Search over share of S replaced by Se for the lattice parameter a of HfS2 (CdI2 type)

Goal: find the share of S replaced by Se at which the lattice parameter a of HfS2 (CdI2 type) reaches 3.66 Å, within 0.01 Å. Calculations with SevenNet-l3i5+D3(BJ) in SevenNet 0.13.0. The available settings are 0, 12.5, 50, 75 and 100 %, and no others can be run.

The first calculation, at 0 %, returns 3.60 Å.

Starting at an end of the range gave a value that was too low. That leaves settings on one side only. The next run uses 50 % and gives 3.66 Å.

This is within tolerance of the target, so the search ends.